The aim is to find the pressure at which the density of CaO (rock salt) comes to 3.739 g/cm³, within 0.020 g/cm³, using r2SCAN calculations in VASP 6.6.1. Calculations can be carried out only at the following settings: 0, 4, 8 and 16 GPa.

Starting at 0 GPa, the result is 3.351 g/cm³. At this stage the value is too low. Given that pressure raises the density, 8 GPa is the setting to try next, and it gives 3.558 g/cm³. Using a straight line through the last two runs, the estimate is about 15.0 GPa. The nearest setting, 16 GPa, yields 3.733 g/cm³. That result lies within the tolerance, so the search stops here after three runs.

In order of execution, the runs discussed so far are summarized below.

```
pressure (GPa)  density (g/cm³)
0                         3.351
8                         3.558
16                        3.733
```